This problem asks for the pressure that brings the mean nearest-neighbour distance of Ba2SnPbO6 (P4/mmm) to 2.262 Å, within 0.003 Å. Each run is a SevenNet-0 calculation in SevenNet 0.13.0. Runs are possible at 0, 4, 8 and 12 GPa, and at no intermediate or other setting.

The initial calculation at 0 GPa yields 2.285 Å.

The result so far is too high, and since pressure usually brings the atoms closer together, the setting 4 GPa is the appropriate next step. It gives 2.263 Å.

This lies within the tolerance of the target value, and no further runs are needed.